## Finding the biaxial strain in the (100) plane that gives TiO2 (I4_1/amd) a target density

We search for the biaxial strain in the (100) plane that sets the density of TiO2 (I4_1/amd) to 3.93 g/cm³ within 0.01 g/cm³. Each run uses r2SCAN in VASP 6.6.1. Calculations are available only at -1.5, 0, +1.5 and +3 %.

The initial setting is +1.5 %. It yields 3.79 g/cm³. The result to date is too low. The next step follows from the fact that stretching a crystal usually lowers its density. Setting -1.5 % gives 3.93 g/cm³. This agrees with the target within the tolerance, and the search ends.